### Which of the crystals that contain bromine has the wanted mean nearest-neighbour distance

The question is which of 11 crystals that contain bromine has a mean nearest-neighbour distance of 2.87 Å, within 0.03 Å. The mean nearest-neighbour distance is calculated with MS2 in GPAW, one candidate at a time. For every candidate, the mean atomic mass is known in advance:

\begin{tabular}{lrr}
\hline
candidate & structure & mean atomic mass (u) \\
\hline
Tl2BrCl & R-3m & 131.0 \\
CuBr & wurtzite & 71.7 \\
Na3BrCl2 & P-6m2 & 36.6 \\
CuBr & zinc blende & 71.7 \\
TlBr & CsCl type & 142.1 \\
Ag3BrCl2 & P-6m2 & 79.1 \\
AgBr & rock salt & 93.9 \\
AgBr & zinc blende & 93.9 \\
Na3LiBr4 & P-43m & 49.4 \\
CuAgBr2 & P-4m2 & 82.8 \\
CuBr & Pa-3 & 71.7 \\
\hline
\end{tabular}

Earlier results for crystals that contain bromine show that those with a higher mean atomic mass mostly have a larger mean nearest-neighbour distance. I used this to choose the candidates. For CuBr (wurtzite), the first candidate, the result is 2.44 Å. Too low. I moved to a higher mean atomic mass with Tl2BrCl (131.0 u), which gives 3.23 Å. Since the value is too high, the next choice is AgBr (rock salt), whose mean atomic mass is lower at 93.9 u. The result is 2.88 Å. This is the crystal I was looking for, so the search ends here.